The task is to find, among 14 crystals that contain arsenic, one whose volume per atom is 21.3 Å³ to within 0.5 Å³. Each candidate is calculated in turn with PET-OMAD-S in UPET 0.3.1.

The mean atomic mass is already known for every candidate, as listed below.

```json
[
  {"candidate": "Ca4BiAs (I4mm)", "mean atomic mass (u)": 74.04},
  {"candidate": "AlIn5As6 (Cm)", "mean atomic mass (u)": 87.55},
  {"candidate": "Al5GaAs5P (Pm)", "mean atomic mass (u)": 50.85},
  {"candidate": "In6SbAs4P (P3m1)", "mean atomic mass (u)": 95.11},
  {"candidate": "Al6AsN5 (Pm)", "mean atomic mass (u)": 25.57},
  {"candidate": "Ca4Li4SbAs2P (Fmm2)", "mean atomic mass (u)": 40.89},
  {"candidate": "Al2InSb2As (Cm)", "mean atomic mass (u)": 81.20},
  {"candidate": "Al5Sb4As (P4/mmm)", "mean atomic mass (u)": 69.69},
  {"candidate": "AlIn4As5 (I-4m2)", "mean atomic mass (u)": 86.09},
  {"candidate": "Al3SbAs2 (P3m1)", "mean atomic mass (u)": 58.76},
  {"candidate": "Ba3AsPS8 (P3m1)", "mean atomic mass (u)": 59.57},
  {"candidate": "AlGaIn2Sb2As2 (Cm)", "mean atomic mass (u)": 89.96},
  {"candidate": "Zr2AlRh4As (R-3m)", "mean atomic mass (u)": 87.00},
  {"candidate": "AlGaIn4As6 (Cm)", "mean atomic mass (u)": 83.79}
]
```

For crystals that contain arsenic, earlier results suggest that the volume per atom tends to be larger when the mean atomic mass is higher. We let this guide the search.

Starting with Al3SbAs2, we find a volume per atom of 24.9 Å³. This is too high, so we turn to a crystal with a lower mean atomic mass: Ca4Li4SbAs2P, with 40.89 u. It gives 21.4 Å³. That matches the target of 21.3 Å³, and the search is complete.